Finding the pressure that gives CaS (rock salt) a chosen Young's modulus

Which pressure gives CaS (rock salt) a Young's modulus of 108 GPa, within 1 GPa? Runs with PBEsol in Quantum ESPRESSO settle it. The search is limited to 0, 1, 2, 3 and 4 GPa, as runs at other settings are not possible.

Starting at 0 GPa gives 103 GPa.

Starting at the extreme setting left a value that is too low. Every remaining setting lies on one side. The next run uses 2 GPa and gives 111 GPa.

By a straight line through the last two points, the target lies at about 1.2 GPa. 1 GPa is the nearest setting and gives 107 GPa.

This is within the tolerance of the target, so the search ends.